## Screening films with (010) faces by surface energy

We have 10 films with (010) faces and want the one whose surface energy is 1.66 J/m², give or take 0.09 J/m². Using r2SCAN in VASP, we compute the surface energy candidate by candidate. We start from known values. Earlier calculations give the following mean nearest-neighbour distances:

| candidate | crystal structure | film | mean nearest-neighbour distance (Å) |
|---|---|---|---|
| TaNbC2(010) | C2/m | 4.7 Å | 2.168 |
| Pb5Se2S3(010) | Immm | 9.2 Å | 2.925 |
| PbTe(010) | NiAs type | 11.6 Å | 3.175 |
| Ga3InAs2P2(010) | Cm | 4.0 Å | 2.349 |
| TiSi(010) | Cmmm | 4.1 Å | 2.610 |
| In3SbAsP(010) | Cm | 8.9 Å | 2.602 |
| PdPtSi2(010) | Pmc2_1 | 6.0 Å | 2.370 |
| ZrO2(010) | P2_1/c | 7.8 Å | 2.023 |
| Zr2HfN3(010) | Immm | 6.8 Å | 2.212 |
| ZrHf4N5(010) | Immm | 6.8 Å | 2.195 |

Earlier results give a guide for films with (010) faces: when the mean nearest-neighbour distance is larger, the surface energy is mostly lower. The first candidate is ZrO2(010), and its surface energy comes out as 2.59 J/m². Too high, so we move to a larger mean nearest-neighbour distance and try Ga3InAs2P2(010) (2.349 Å), which gives 0.59 J/m². Drawing a straight line through the two latest results, we expect the target near a mean nearest-neighbour distance of 2.175 Å. We take TaNbC2(010) (2.168 Å) and get 3.46 J/m². Going by a straight line through the last two points, a mean nearest-neighbour distance of about 2.282 Å should hit the target. The nearest candidate left is Zr2HfN3(010) (2.212 Å), giving 1.60 J/m². This is the crystal we were looking for, found after four runs.